Tuning the band gap of Y3ZnTlP4 (P-43m) by pressure

Goal: a band gap of 0.880 eV (within 0.010 eV) for Y3ZnTlP4 (P-43m), reached by changing the pressure. Calculations were done with PBE in GPAW. The possible settings were 0, 1, 2 and 3 GPa, and runs were restricted to these.

Starting at 0 GPa, we obtained 1.030 eV.

After the first run at the end of the range gave too high a value, the only settings left were on one side of it. We ran 1 GPa next. The result was 0.953 eV.

A straight line through the last two runs reached the target at about 1.9 GPa. The nearest available setting was 2 GPa, which gave 0.873 eV.

This was within the tolerance, so the search ended after three runs.